# AlGa3O6 (Cm): setting the minimum direct gap by biaxial strain in the (001) plane

We look for the biaxial strain in the (001) plane that brings the minimum direct gap of AlGa3O6 (Cm) to 2.248 eV (tolerance 0.030 eV), calculating with PBEsol in VASP 6.6.1. Runs are restricted to -3, -1.5, 0, +1.5 and +3 %, and no other settings can be requested.

A first run at 0 % yields 2.681 eV. That is too high, and one run does not show which way to go, so a second run is made at -1.5 %. It gives 2.837 eV. A straight line through the last two runs reaches the target at about +4.2 %. The nearest available setting is +3 %, which gives 2.237 eV. That is close enough to the target of 2.248 eV, and no further runs are needed.